The question is which of 13 crystals of space group P-6m2 that contain arsenic has a Young's modulus of 75.9 GPa, within 3.0 GPa. The Young's modulus is calculated with PET-MAD-S 1.6 in UPET, one candidate at a time.

Previously calculated values of the formation energy are shown below. Each row is one candidate.

```
candidate,formation energy (eV/atom)
Na6BiAs,-0.5158
Sr2TlAsI2,-1.3884
Sr2Ag2PbAs,-0.6625
NaSr2AsI2,-1.6131
Mg2Cu2AsP,-0.3890
Sr2Ag2BiAs,-0.7912
Al2AsP,-0.3572
Ta2AsP,-0.8239
Li2Be2SbAs,-0.3626
K2Be2SbAs,-0.4251
CsSr2AsI2,-1.6959
BaAs,-1.2839
RbSr2AsI2,-1.6891
```

Among crystals of space group P-6m2 that contain arsenic, a higher formation energy usually goes with a higher Young's modulus. The search uses this to pick the next candidate.

First, Al2AsP is calculated. It gives 93.5 GPa.

The value is too high. The next crystal, Na6BiAs, has a lower formation energy of -0.5158 eV/atom. The result is 25.6 GPa.

A straight line through the last two results puts the target at a formation energy of about -0.3983 eV/atom. Of the crystals left, Mg2Cu2AsP comes nearest, with -0.3890 eV/atom. It gives 49.5 GPa.

The value falls short of the target. The search moves to a higher formation energy. Li2Be2SbAs has -0.3626 eV/atom and gives 72.3 GPa.

Result: none found. The formation energy sought lies between -0.3626 eV/atom and -0.3572 eV/atom, judging by the search rule and the data gathered. Every candidate inside that window has already been tried. The best result belongs to Li2Be2SbAs, at 72.3 GPa.